**Screening crystals of space group P3m1 for a given mean nearest-neighbour distance**

The aim is to find, among 8 crystals of space group P3m1, one with a mean nearest-neighbour distance of 2.44 Å, within 0.02 Å. Candidates are calculated one after the other with rev-vdW-DF2 in Quantum ESPRESSO 7.5.

Candidates, with their mean atomic mass as already known:

| candidate | mean atomic mass (u) |
|---|---|
| GePb2C | 125 |
| GePb6C5 | 115 |
| SnPb2I6 | 144 |
| AuGe2SbTe5 | 122 |
| GaGe2BiSe5 | 91 |
| ZrHfTeSe3 | 106 |
| SiGe8C7 | 43 |
| Ga8Se5S3 | 66 |

The search is guided by earlier results for crystals of space group P3m1, in which a higher mean atomic mass mostly came with a larger mean nearest-neighbour distance.

1. For SiGe8C7, the first candidate, the mean nearest-neighbour distance is 1.91 Å.
2. The result falls short of the target. Next comes GaGe2BiSe5, whose mean atomic mass is higher at 91 u. Result: 2.75 Å.
3. A straight line through the last two results puts the target at a mean atomic mass of about 73 u. Of the remaining candidates, Ga8Se5S3 comes nearest (66 u) and gives 2.43 Å.

The search ends with this crystal.